Target bulk modulus: candidates among crystals that contain platinum

We search 13 crystals that contain platinum for a bulk modulus of 278.10 GPa, allowing 5.00 GPa. The bulk modulus of each candidate is computed separately with r2SCAN in the unnamed code. Known values of the formation energy, from earlier calculations, are as follows:

| candidate | formation energy (eV/atom) |
|---|---|
| NbAl5Pt2 (I4/mmm) | -0.689 |
| AuPt (CsCl type) | 0.119 |
| Al5Cu3Pt2 (P4/mmm) | -0.523 |
| Nb3AgPtW3 (Pmmm) | 0.108 |
| LiPt8 (I4/mmm) | -0.201 |
| LaPt2 (cubic Laves) | -1.162 |
| Cu3Pt (Cu3Au type) | -0.160 |
| Ti2NbPt (Heusler) | -0.577 |
| PtIrWMo (Pmm2) | -0.319 |
| CoPtBr6 (R-3) | -0.519 |
| Ti2Co3PtIr2 (C2/m) | -0.446 |
| Al2Pt (I4/mmm) | -0.758 |
| AgPtW3Mo3 (Pmmm) | 0.250 |

The choice is guided by earlier results for crystals that contain platinum: where the formation energy is higher, the bulk modulus is mostly higher as well.

1. The first result, for LiPt8, is 242.14 GPa.
2. The value is short of the target, so we pick Nb3AgPtW3, whose formation energy is higher at 0.108 eV/atom. The calculation gives 234.83 GPa.
3. Against the rule of thumb, Nb3AgPtW3 took the value further from the target. The formation energy alone does not decide the outcome, and we go on. Since the value is below the target, we turn to AgPtW3Mo3, with a higher formation energy of 0.250 eV/atom. It returns 274.68 GPa.

This is within the tolerance, so this crystal is the one sought.